**Search over pressure for a chosen lattice parameter a of TiReSe4 (P-6m2)**

Goal: a lattice parameter a of 3.381 Å for TiReSe4 (P-6m2), within 0.002 Å, by adjusting the pressure. All runs use PBE+D3(BJ) in VASP. Runs are possible at 0, 0.5, 1, 1.5 and 2 GPa, and at no settings outside this list.

I start at 0 GPa, which gives 3.397 Å.
At this point the result was too high. It is known that pressure usually shortens the lattice parameters, so the next run used 1 GPa and gave 3.380 Å.
That is within the tolerance, so the search stops here.
By interpolation between runs, the setting for exactly 3.381 Å is about 0.941 GPa.